The question taken up next concerns NiAg5Sn2 (Pmm2): which pressure gives it a lattice parameter a of 4.5613 Å, to within 0.0050 Å? It is settled by calculations with LDA in VASP 6.6.1. Calculations are available at 0, 3, 6, 9 and 12 GPa and at no other settings.

We begin at 0 GPa, where the calculation yields 4.5883 Å. With the current result too high, the next step follows from the fact that pressure usually shortens the lattice parameters. That step is 6 GPa, and its value is 4.5364 Å.

The linear estimate from the last two runs is about 3.1 GPa, and the nearest available setting, 3 GPa, yields 4.5596 Å. That is close enough to the target of 4.5613 Å, so no further run is needed.